For Ga2In2Sb3As (Cm), which share of As replaced by P gives a lattice parameter a of 14.541 Å within 0.008 Å? Calculations with PBEsol in the unnamed code decide. Restriction: the setting is limited to 0, 33.3, 66.7 and 100 %.

The first run is at 66.7 % and gives 14.480 Å. The value is too low. One run does not give the direction, so a second run follows at 0 %: 14.559 Å. The target lies between the results at 0 % and 66.7 %, so 33.3 %, between them, is next. It gives 14.520 Å. Between 0 % and 33.3 % there is no further setting, and the target of 14.541 Å lies between their results. Neither result is within the tolerance. The best available is 0 %, which gives 14.559 Å. Interpolating linearly gives an estimate of about 15 % for the target.